Finding the pressure at which ZnSnO2 (P4mm) reaches a target lattice parameter c

Which pressure gives ZnSnO2 (P4mm) a lattice parameter c of 4.022 Å, within 0.020 Å? Runs with LDA in VASP are carried out until this is settled. Runs are available at 0, 1, 2 and 4 GPa and at no other settings.

Starting at 0 GPa, the value comes out as 4.442 Å. Because the current value is too high and pressure usually shortens the lattice parameters, the setting is moved accordingly. The run at 1 GPa gives 4.284 Å. The last two runs suggest, by a linear estimate, a setting of about 2.7 GPa. The closest one available is 2 GPa, and it yields 4.168 Å. A linear estimate from the last two runs places the target near 3.3 GPa. We therefore run at 4 GPa, the closest setting available, and obtain 4.008 Å. Since this is within the tolerance, the search is complete.